Our question is at what volume per atom the pressure of PbSe (rock salt) reaches 1.9 GPa, allowing a tolerance of 0.2 GPa. To answer it, we run calculations with revPBE+D4 in the unnamed plane-wave code. Only 26.951, 27.524, 27.675, 28.097, 28.25, 28.671, 28.713, 28.828, 29.244, 29.405 and 29.981 Å³ are available as settings for the runs, and any answer must be chosen from among them.

We begin with a first run at 29.405 Å³, which gives -0.8 GPa. Because the current value is too low, we need to push it the other way. Here a basic physical fact helps: a smaller volume means a higher pressure. Following it, we choose 28.671 Å³ and obtain 0.3 GPa. If we draw a straight line through the two most recent results, it meets the target near 27.603 Å³. We therefore run at 27.675 Å³, the closest available setting, and get 2.2 GPa. Since the results at 27.675 Å³ and 28.671 Å³ fall on either side of the target, we try 28.25 Å³, a setting between the two, and get 1.0 GPa. One of the runs at 27.675 Å³ and 28.25 Å³ is above the target and the other below, so we choose 28.097 Å³ in between. The result is 1.4 GPa. The search stops at this point because the target 1.9 GPa falls between the results of the neighbouring settings 27.675 Å³ and 28.097 Å³, and both lie outside the tolerance. The closer one is 27.675 Å³, giving 2.2 GPa. Interpolating along a straight line between the two results places the target at about 27.833 Å³.